**Adjusting biaxial strain in the (110) plane to reach a target volume per atom in Mg3CdO4 (Pm-3m)**

A series of rev-vdW-DF2 calculations in Quantum ESPRESSO was undertaken to establish the biaxial strain in the (110) plane at which the volume per atom of Mg3CdO4 (Pm-3m) lies within 0.030 Å³ of 10.905 Å³. Calculations can be carried out only at the following settings: -1, 0, +1 and +2 %.

The initial run was made at 0 % and produced 10.702 Å³. It is established that stretching a crystal usually gives it more volume. Given that the value so far is too low, the next setting to examine is +2 %, and its result is 11.005 Å³.

On a straight-line estimate through the last two results, the target lies at about +1.3 %. The next run was therefore made at +1 %, the nearest possible setting, and gave 10.851 Å³. The search ends without a setting that satisfies the tolerance. The target of 10.905 Å³ falls between the results for the adjacent settings +1 % and +2 %, and both remain outside the tolerance. Of these, +1 % comes closest, giving 10.851 Å³. A straight line between the two results would reach the target at about +1.4 %.